Target: an in-plane stress of 1.10 GPa ± 0.30 GPa for Au (fcc), by adjusting the biaxial strain in the (111) plane. Calculations: LDA, SIESTA 5.4.2. Settings available for runs: -1.5, -0.75, +0.75 and +1.5 %. Intermediate values are not covered.

The search begins at +1.5 %, with a result of 2.71 GPa. The value so far is too high. Since more stretching needs more tensile stress, the next setting is −0.75 %, which gives −1.39 GPa. A straight line through the last two runs reaches the target at about +0.62 %. The nearest available setting is +0.75 %, which gives 1.31 GPa. This meets the target of 1.10 GPa within tolerance, and the search ends after three runs in total.

The table below lists all runs described above, in the order in which they were made.

```
strain (%)  in-plane stress (GPa)
1.5                          2.71
−0.75                       −1.39
0.75                         1.31
```